A crystal with a band gap of 0.9 eV within 0.2 eV is sought among 12 crystals that contain aluminium. The calculations, performed one candidate at a time, employ WC in GPAW. All calculations were performed on structures previously relaxed at the PBE level. The mean atomic mass of each candidate, already known, is listed below.

| candidate | mean atomic mass (u) |
|---|---|
| YAlO3 (Imma) | 33 |
| Al5Cd (P2/m) | 41 |
| Sr2AlIn3S8 (Pm) | 57 |
| YAlO3 (Cc) | 33 |
| AlGa4P5 (Cm) | 46 |
| YAlO3 (C2/m) | 33 |
| Al8SbP7 (Cm) | 35 |
| Al4Co2NiPt (Amm2) | 60 |
| YAl2InN4 (Cm) | 39 |
| AlIn3P4 (Pmm2) | 62 |
| AlInSbAs (R3m) | 85 |
| Sc2AlGaN4 (Cm) | 30 |

Earlier results for crystals that contain aluminium show that those with a higher mean atomic mass mostly have a smaller band gap. This tendency guides the choice of candidates. The first candidate is Sr2AlIn3S8, with a calculated band gap of 2.3 eV. This result is too high, so a crystal with a higher mean atomic mass is chosen next: AlIn3P4, with a mean atomic mass of 62 u. It gives 0.8 eV. With this result, the desired crystal has been found after two runs in total.